**Search over biaxial strain in the (001) plane for a target density in AlBAs2 (P-4m2)**

At which biaxial strain in the (001) plane does the density of AlBAs2 (P-4m2) come to 4.174 g/cm³, within 0.009 g/cm³? We answer this with r2SCAN runs in GPAW. We can run the calculations only at -1, 0, +1 and +2 %.

The run at 0 % gives 4.291 g/cm³. The value so far is too high. Since stretching a crystal usually lowers its density, the next run moves to +2 %, which gives 4.177 g/cm³. This meets the target of 4.174 g/cm³, so no further runs are needed.